To find a band gap of 1.28 eV within 0.09 eV among 9 crystals of space group R-3, candidates are calculated one at a time with r2SCAN+rVV10 in VASP. Structural relaxation was carried out beforehand with rev-vdW-DF2. Known values of mean atomic mass for the candidates are given below.

```json
[
  {"candidate": "CrBr3", "mean atomic mass (u)": 72.9},
  {"candidate": "Ag2ReCl6", "mean atomic mass (u)": 68.3},
  {"candidate": "CdPTe3", "mean atomic mass (u)": 105.2},
  {"candidate": "FeBr3", "mean atomic mass (u)": 73.9},
  {"candidate": "CrSiTe3", "mean atomic mass (u)": 92.6},
  {"candidate": "MnPTe3", "mean atomic mass (u)": 93.7},
  {"candidate": "FePTe3", "mean atomic mass (u)": 93.9},
  {"candidate": "HfSnO3", "mean atomic mass (u)": 69.0},
  {"candidate": "CrCl3", "mean atomic mass (u)": 39.6}
]
```

Since earlier results for crystals of space group R-3 show that a higher mean atomic mass mostly goes with a smaller band gap, the choice follows this trend.

We start with CrSiTe3, whose band gap comes out as 0.53 eV. Being too low, the result calls for a lower mean atomic mass. FeBr3, with 73.9 u, gives 0.84 eV. A straight line through the last two points gives a mean atomic mass of about 47.4 u. We take CrCl3, whose mean atomic mass of 39.6 u is nearest among those left, and obtain 2.35 eV. From the last two results, a straight line suggests a mean atomic mass of about 63.9 u. Ag2ReCl6, with 68.3 u, is nearest among the rest and gives 1.34 eV. The search therefore ends here, with this crystal as the one sought.